Using PET-OMat-S+D3(BJ) in UPET, we searched for the pressure at which BiSbSe3 (Cm) has a volume per atom of 24.10 Å³, within 0.20 Å³. Only 0, 1.5, 3, 4.5 and 6 GPa are available as settings for the runs.

The first run, at 1.5 GPa, gives 25.85 Å³. The current result is too high. Because pressure lowers the volume per atom, the search moved to 3 GPa, which gave 24.93 Å³. A straight line through the last two runs points to about 4.4 GPa. The run at 4.5 GPa, the nearest setting, gives 24.22 Å³. The target was 24.10 Å³, and this result is within the tolerance. The search ended after three runs.